Finding the pressure that gives HfN (rock salt) the wanted volume per atom

Using MACE-MPA-0 in MACE 0.3.16, we look for the pressure at which the volume per atom of HfN (rock salt) equals 11.587 Å³ to within 0.010 Å³. Keep in mind that calculations are available only at 0, 1.5, 3 and 6 GPa, so the answer has to be one of these settings.

Starting at 0 GPa, we find 11.648 Å³. So far the result is too high. Recall that pressure lowers the volume per atom. Following that, we try 3 GPa next and obtain 11.528 Å³.

A straight line through the last two runs reaches the target at about 1.5 GPa. The nearest available setting is 1.5 GPa, which gives 11.587 Å³. This is within the tolerance, so the search stops here.

The following table gathers every run from the steps above, in the order they were made.

```
pressure (GPa)	volume per atom (Å³)
0	11.648
3	11.528
1.5	11.587
```